Which thickness of a film with (110) faces brings the band gap of CdTe (zinc blende) to 2.05 eV, give or take 0.01 eV? The calculations below, done with HSE06@PBE in GPAW, settle it. The crystal structures had been relaxed with PBEsol before these calculations. The available runs are at 6.9, 9.2, 11.5 and 13.8 Å, and computing at any other setting was not possible.

At 13.8 Å, the first calculation comes out at 1.96 eV.
With the first run at the end of the range already too low, the search could only move one way. Running 9.2 Å gave 2.17 eV.
Since 9.2 Å and 13.8 Å bracket the target, I tried 11.5 Å, which lies between them, and got 2.04 eV.
That matches 2.05 eV within tolerance, so the search is done.